Among 16 films that contain gallium, one with an ionisation energy of 5.4 eV (tolerance 0.1 eV) is sought. Candidates are calculated one after the other with PBEsol in the unnamed plane-wave code.

Previous calculations have established the mean nearest-neighbour distance of each candidate. These values are collected here.

| candidate | crystal structure | film | mean nearest-neighbour distance (Å) |
|---|---|---|---|
| AlGa2In2P5(010) | Cm | 7.9 Å | 2.375 |
| GaN(110) | zinc blende | 11.1 Å | 1.912 |
| GaAl3As4(11-20) | P-3m1 | 5.6 Å | 2.450 |
| Ga5Sb3As2(100) | – | 8 Å, As at the surface | 2.518 |
| GaAs(11-20) | wurtzite | 12.0 Å | 2.428 |
| Ga5As3P2(11-20) | R3m | 5.9 Å | 2.389 |
| NbGaO4(001) | P2/c | 4.9 Å | 1.855 |
| AlGa4SbAs4(010) | Cm | 4.1 Å | 2.420 |
| GaAlAs2(110) | I-42d | 14.0 Å | 2.440 |
| Ga4InAs5(11-20) | R3m | 4.1 Å | 2.418 |
| GaIn4Sb3As2(010) | Cm | 6.7 Å | 2.643 |
| LuGaO3(001) | C2/m | 6.0 Å | 1.888 |
| Al3Ga2Sb5(100) | C2 | 14.6 Å | 2.666 |
| GaCdSbSe(11-20) | R3m | 6.5 Å | 2.531 |
| GaBiTeO6(11-20) | P312 | 5.2 Å | 1.901 |
| GaInAs2(11-20) | P3m1 | 10.4 Å | 2.501 |

The choice of candidates is guided by earlier results for films that contain gallium, in which a larger mean nearest-neighbour distance mostly came with a lower ionisation energy.

We start with AlGa4SbAs4(010), which gives 5.2 eV. The result lies below the target. We therefore move to a smaller mean nearest-neighbour distance and calculate AlGa2In2P5(010) (2.375 Å), which yields 5.4 eV. This crystal is the one sought, and the search ends with two runs in total.